## Finding a crystal with the right mean nearest-neighbour distance among crystals that contain hafnium

We have 14 crystals that contain hafnium and want the one whose mean nearest-neighbour distance is 1.8208 Å, within 0.0200 Å. Each candidate gets its own PBEsol calculation in VASP 6.6.1, one after another.

We already know the mean atomic mass of all the candidates:

| candidate | structure | mean atomic mass (u) |
|---|---|---|
| HfTeO | P3m1 | 107.4 |
| NaLaHf2O6 | Amm2 | 61.5 |
| BaHfAs2O8 | P-3m1 | 49.5 |
| ZrHfGeN | R3m | 89.1 |
| NaHf2AlO6 | P4/mmm | 50.3 |
| Zr2HfNbN4 | Cmmm | 63.7 |
| ZrHf2MoO8 | P-42m | 56.0 |
| ZrHf3Si6Ge2 | C2 | 78.4 |
| HfTaIr6 | P4/mmm | 189.1 |
| Hf3AlC2 | P6_3/mmc | 97.7 |
| BaHfAg2O4 | C2/m | 74.4 |
| BaHfSnPbO6 | P4/mmm | 73.8 |
| Sr2ZrHfO6 | Pmm2 | 54.1 |
| Hf2TlSbO6 | Amm2 | 77.9 |

We lean on earlier results for crystals that contain hafnium here, which show that those with a higher mean atomic mass mostly also have a larger mean nearest-neighbour distance.

Our first pick is NaHf2AlO6. It comes out at 2.1457 Å. The result is too high, so a crystal with a lower mean atomic mass comes next: BaHfAs2O8, with a mean atomic mass of 49.5 u. It gives 1.8207 Å. So the search stops here, since this crystal is the one we were after, found after two runs.